Searching crystals of four elements for a chosen band gap

The aim is to find, among 16 crystals of four elements, a crystal with a band gap of 1.109 eV, allowing 0.100 eV. Calculations with PBEsol in the unnamed code are done for one candidate after another. Earlier calculations provide the formation energy for all of the candidates, summarised in the table that follows.

```
candidate,structure,formation energy (eV/atom)
La2NbVO8,I-4,-3.12
AlGaIn3Sb5,Cm,-0.09
ZrHfTiN3,Imm2,-1.88
ZrTiGe2O6,I4mm,-2.26
HfTiSn2O6,I4mm,-2.42
ZrNb3CN3,Amm2,-1.22
CoNiCuMo,I-4m2,0.08
La3Si2N3O4,I-4m2,-2.33
BaCdSO,Cmcm,-1.65
SrCdSn2P4,I-4,-0.21
AlInC3N6,R3c,-0.22
YSc3Al2N6,C2/m,-1.63
Co4PtRuSi6,I-42m,-0.38
TaNb2CN2,P-6m2,-0.99
Ga3AsP2O12,C2,-1.96
Ni3Sb2PBr,C2,-0.17
```

The choice of candidates is guided by earlier results for crystals of four elements, in which a higher formation energy usually came with a smaller band gap.

A first calculation on ZrHfTiN3 yields 0.000 eV.

This is too low, so a crystal with a lower formation energy is chosen next: La2NbVO8, with a formation energy of -3.12 eV/atom. It gives 3.149 eV.

A linear estimate from the last two results suggests a formation energy near -2.32 eV/atom. The closest remaining candidate is La3Si2N3O4, with -2.33 eV/atom, which yields 1.109 eV.

Since this result falls within the tolerance, this is the crystal that was sought, found after three runs.